### Tuning the in-plane stress of K2CaC2O6 (R-3m) through the biaxial strain in the (0001) plane

Using r2SCAN in VASP, we search for the biaxial strain in the (0001) plane at which the in-plane stress of K2CaC2O6 (R-3m) equals 2.13 GPa to within 0.40 GPa. We should keep in mind that runs are possible only at -3, -1.5, +1.5 and +3 %.

Our first run is made at +3 % and returns 3.62 GPa. So far the result is too high. Physics tells us that more stretching needs more tensile stress, and following that hint we move to −1.5 %, where the value comes out at −2.04 GPa. A straight line through the last two runs reaches the target at about +1.8 %. The nearest available setting is +1.5 %, which gives 1.91 GPa. The result therefore lies close enough to the target of 2.13 GPa, and we stop after three runs.